Which of 13 crystals of space group I-42d has an isotopically pure lattice thermal conductivity at 300 K of 35 W/(m K), within 2 W/(m K)? We calculate the isotopically pure lattice thermal conductivity at 300 K with PET-OMat-S in UPET, one candidate at a time.

The table below gives the mean atomic mass of all candidates. These values are known beforehand.

```
candidate  mean atomic mass (u)
AlCuSe2                    62.1
CuBSe2                     58.1
ScInN2                     46.9
InCuSe2                    84.1
CuInS2                     60.6
AlGaBi2                   128.7
LiPN2                      16.5
Cd2SeS                     84.0
GaCuSe2                    72.8
GaInN2                     53.1
ZnGeN2                     41.5
CdGeP2                     61.7
InBN2                      38.4
```

For crystals of space group I-42d, a higher mean atomic mass mostly means a lower isotopically pure lattice thermal conductivity at 300 K. We use this to choose the next candidate.

The first candidate is CdGeP2. Its isotopically pure lattice thermal conductivity at 300 K comes out at 13 W/(m K). Since the result is too low, we choose a crystal with a lower mean atomic mass. This is InBN2, at 38.4 u. Its result is 19 W/(m K). Too low. We move to a lower mean atomic mass and pick LiPN2, whose mean atomic mass is 16.5 u. This gives 35 W/(m K). This is the crystal we wanted. It took three runs.